### Screening crystals that contain magnesium by minimum direct gap

We search 10 crystals that contain magnesium for a minimum direct gap of 6.986 eV. The tolerance is 0.100 eV. Candidates are calculated one at a time with TM in VASP 6.6.1. Earlier calculations give the mean nearest-neighbour distance of each candidate. The table lists these values.

```
candidate    structure  mean nearest-neighbour distance (Å)
Mg3HgTe4         P-43m                                 2.78
MgF2            rutile                                 1.97
MgTe       zinc blende                                 2.78
MgS           wurtzite                                 2.44
MgTiGaIr         F-43m                                 2.68
Mg3ZnTe4         P-43m                                 2.70
MgZrInIr         F-43m                                 2.84
MgTe         NiAs type                                 2.95
La2MgHfO6          R-3                                 2.13
MgZrAlIr         F-43m                                 2.77
```

The trend holds within crystals that contain magnesium. Earlier results link a larger mean nearest-neighbour distance to a smaller minimum direct gap in most cases. So the mean nearest-neighbour distance guides the choice.

We start with MgTe (NiAs type). The result is 2.443 eV.

The last result is too low. So the next candidate has a smaller mean nearest-neighbour distance: La2MgHfO6, at 2.13 Å. It gives 4.654 eV.

The result is too low. MgF2 has a smaller mean nearest-neighbour distance, namely 1.97 Å. It comes out at 7.050 eV.

This is the crystal we were looking for. Its result matches the target, 6.986 eV.